### How to screen crystals that contain iron for a target net spin moment per atom

This search goes through 11 crystals that contain iron to find one with a net spin moment per atom of 0.438 μB, within 0.060 μB. The net spin moment per atom is calculated with PBEsol in VASP, one candidate at a time.

Here is the density of states near the Fermi level of every candidate, taken from earlier calculations:

```
candidate          DOS within 0.2 eV of the Fermi level (states/eV per atom)
MgFeCo2 (P4/mmm)                                                       0.787
Fe2Co5Pd3 (P3m1)                                                       1.180
FePd2Pt (F-43m)                                                        0.799
FeCuH4 (Cmmm)                                                          0.435
FePd2Pt (Pmmm)                                                         0.974
Fe3NiPt3Ir (P2/m)                                                      0.780
MnFeNiPd (Pmm2)                                                        0.865
YInFe2O6 (R32)                                                         0.612
Fe4Co2NiPd (P4mm)                                                      0.950
Fe2NiPt (Pmmm)                                                         0.625
Fe3PdPt3 (R3)                                                          0.893
```

Earlier results for crystals that contain iron show that those with a higher density of states near the Fermi level mostly have a larger net spin moment per atom. We can use this to guide the choice.

1. First on the list is FePd2Pt (F-43m), which gives a net spin moment per atom of 0.987 μB.
2. Because the result is too high, we choose YInFe2O6, whose density of states near the Fermi level of 0.612 states/eV per atom is lower. Its result is 0.547 μB.
3. That is too high, so next is a crystal with a lower density of states near the Fermi level: FeCuH4, at 0.435 states/eV per atom. It gives 0.290 μB.

So far the search has not found a match. From the results and the rule that guided the search, the crystal we want should have a density of states near the Fermi level between 0.435 states/eV per atom and 0.612 states/eV per atom, yet none of the remaining candidates falls in that range. The closest result came from YInFe2O6, with 0.547 μB.